**Searching among phosphorus-doped crystals for a chosen change in volume per atom**

Here 9 phosphorus-doped crystals are screened for a change in volume per atom of 2.381 %, within 0.200 %. The change in volume per atom of each candidate is computed separately with r2SCAN+D3(BJ)-ATM in the unnamed plane-wave code. The distance to the site's neighbours of each candidate is known from earlier calculations. The following table lists these values.

| candidate | crystal structure | defect | mean distance to neighbours (Å) |
|---|---|---|---|
| LiTaO3 | R3c | P-doped, cell of 40 atoms | 2.416 |
| Ca3SiO | Imma | P-doped, cell of 40 atoms | 3.325 |
| NbSiC2 | P6_3mc | P-doped, cell of 32 atoms | 2.353 |
| Ga2TeS2 | I4_1md | P-doped, cell of 30 atoms | 2.327 |
| As2Te3 | R-3m | P-doped, cell of 35 atoms | 2.827 |
| LiNbO2 | P6_3/mmc | P-doped, cell of 32 atoms | 2.314 |
| SnSe2 | CdI2 type | P-doped, cell of 27 atoms | 2.566 |
| ZrMoS4 | P-6m2 | P-doped, −1.6% biaxial strain in the (0001) plane, cell of 24 atoms | 2.587 |
| Nb3S4 | P6_3/m | P-doped, cell of 28 atoms | 2.535 |

Among phosphorus-doped crystals, a larger distance to the site's neighbours mostly goes with a smaller change in volume per atom, as earlier results show. The search uses this to choose the next candidate.

The first candidate, P-doped As2Te3, gives -1.139 %. Since the result is too low, P-doped NbSiC2 is chosen next for its smaller distance to the site's neighbours of 2.353 Å. It yields 2.313 %. P-doped NbSiC2 gives 2.313 %, which meets the target. In total, two runs were needed.